Searching tungsten-doped crystals that contain nitrogen for a given substitution energy

Problem: 10 tungsten-doped crystals that contain nitrogen are candidates for a substitution energy of 4.6 eV, within 0.1 eV. We calculate them one by one with PET-MAD-S 1.6 in UPET 0.3.1. From earlier calculations, the candidates have the following values of distance to the site's neighbours.

```
candidate,crystal structure,defect,mean distance to neighbours (Å)
ZrTi2N3,I4/mmm,"W-doped, cell of 30 atoms",2.211
TaNb2CN2,P3m1,"W-doped, cell of 24 atoms",2.180
TaNb2N3,P-6m2,"W-doped, +1.5% biaxial strain in the (0001) plane, cell of 24 atoms",2.210
HfMoCN,P-6,"W-doped, cell of 36 atoms",2.144
TaNb4N5,P-6m2,"W-doped, cell of 40 atoms",2.195
Ti2Nb2CN3,I4/mmm,"W-doped, cell of 32 atoms",2.150
HfTi2CN2,P3m1,"W-doped, cell of 24 atoms",2.215
TaNbCN,R-3m,"W-doped, cell of 32 atoms",2.206
Zr3HfN4,R-3m,"W-doped, cell of 32 atoms",2.240
TiN,rock salt,"W-doped, cell of 32 atoms",2.147
```

Guide: in earlier results for tungsten-doped crystals that contain nitrogen, the substitution energy is mostly higher where the distance to the site's neighbours is larger. The search begins with W-doped TaNb2N3, giving 2.3 eV. Since the value is too low, W-doped Zr3HfN4 follows, its distance to the site's neighbours being larger at 2.240 Å. It yields 4.6 eV. The search ends here: this crystal is the one sought, after two runs.